**Formation energy of crystals of space group P4/mmm: search for a target value**

The formation energy was to come to -0.50 eV/atom, within 0.10 eV/atom, for one of 10 crystals of space group P4/mmm. The candidates were calculated singly with PBEsol in the unnamed code.

The candidates, with their mean nearest-neighbour distance from earlier calculations, were as follows.

```
candidate	mean nearest-neighbour distance (Å)
BaHfFe2O6	2.007
GaInAg2	2.946
Ti2GaMo	2.701
YInF6	2.098
TaFePb2O6	2.105
Al4GaCo5	2.445
La2Y2O	2.645
NiPd	2.591
Cu2AgRu	2.602
Mg2ZrTiO6	2.101
```

The choice was guided by earlier results for crystals of space group P4/mmm, in which a larger mean nearest-neighbour distance mostly went with a higher formation energy. The calculation for NiPd, taken first, gave 0.04 eV/atom. Too high, so the search moved to a smaller mean nearest-neighbour distance, choosing TaFePb2O6 at 2.105 Å. It gave -1.81 eV/atom. From the last two results, a linear estimate placed the target near a mean nearest-neighbour distance of 2.449 Å. The candidate closest to this, Al4GaCo5 with 2.445 Å, gave -0.56 eV/atom. The crystal sought had been found, after three runs.